Screening crystals that contain hafnium for a target Debye temperature

The task is to find, among 14 crystals that contain hafnium, a crystal with a Debye temperature of 706.1 K to within 20.0 K. Each candidate is calculated in turn with PET-OMat-S in UPET. Earlier calculations provide the volume per atom for every candidate, as summarised below.

| candidate | volume per atom (Å³) |
|---|---|
| HfTa2N3 (P-3m1) | 11.07 |
| HfO2 (Pca2_1) | 11.25 |
| ZrHf2VO8 (Cmmm) | 12.20 |
| Zr6HfRuN8 (P2/m) | 11.78 |
| HfTi4N5 (Immm) | 10.09 |
| Hf3Ti2WN6 (Pm) | 10.78 |
| Hf7CN6 (R-3m) | 11.79 |
| HfTi6C7 (R-3m) | 10.56 |
| Hf2SiN3 (C2/m) | 10.59 |
| HfTi2Te3 (P-62c) | 22.27 |
| Hf3NiSi4 (Pm) | 16.26 |
| Zr2Hf3CrN6 (P2/m) | 11.38 |
| HfTi2CN2 (I4/mmm) | 10.69 |
| HfNbN2 (P-6) | 12.21 |

The choice of candidates was guided by earlier results for crystals that contain hafnium, in which a larger volume per atom mostly came with a lower Debye temperature. We begin with HfNbN2, which gives 540.8 K. Since the result lies below the target, we turn to a crystal with a smaller volume per atom, namely HfTi4N5 (10.09 Å³), which yields 698.5 K. This crystal therefore meets the target of 706.1 K, which completes the search after two runs.